Screening crystals that contain molybdenum by shear modulus

11 crystals that contain molybdenum are candidates. Target shear modulus: 94 GPa, within 4 GPa. Each is calculated in turn with PET-MAD-S 1.6 in UPET 0.3.1.

The table gives the formation energy of each candidate, taken from earlier calculations.

| candidate | structure | formation energy (eV/atom) |
|---|---|---|
| W2MoSi3Ge3 | Cm | -0.130 |
| TaWMo3P5 | P3m1 | -0.691 |
| TaNbMo4 | Cmmm | -0.119 |
| TaMo5 | P2/m | -0.056 |
| MoB2 | P6/mmm | -0.283 |
| Nb2Mo2CN3 | P3m1 | -0.700 |
| TaW2Mo3 | Pm | -0.046 |
| TiV2MoSi8 | Pmm2 | -0.329 |
| NbMo3N4 | C2/m | -0.681 |
| TiMo2 | I4/mmm | -0.180 |
| Cu2RuMo | P4/mmm | 0.341 |

In earlier results for crystals that contain molybdenum, the shear modulus is mostly lower when the formation energy is higher. This is used to pick candidates.

The first candidate, W2MoSi3Ge3, gives 152 GPa.

This is too high, so a crystal with a higher formation energy is taken next: Cu2RuMo, whose formation energy is 0.341 eV/atom. It gives 40 GPa.

That is too low, so the next candidate has a lower formation energy: TaMo5, with -0.056 eV/atom. It gives 94 GPa.

That meets the target. The search ends with this crystal after three runs.